# Search over pressure for a target band gap of Cs2PbCl6 (Fm-3m)

We look for the pressure that brings the band gap of Cs2PbCl6 (Fm-3m) to 1.18 eV, to within 0.03 eV, with PBE calculations run in VASP 6.6.1. You can run the calculation at 0, 1.5, 3 and 6 GPa, but at no other setting.

We start at 6 GPa and obtain 0.88 eV. An extreme setting was tried first. Its result falls short of the target, which leaves settings on one side only. Next: 3 GPa, with 1.06 eV.

A straight line through the last two runs reaches the target near 1.0 GPa. The nearest available setting is 1.5 GPa, which gives 1.20 eV. After three runs, the search ends at 1.5 GPa with 1.20 eV, which meets the target of 1.18 eV.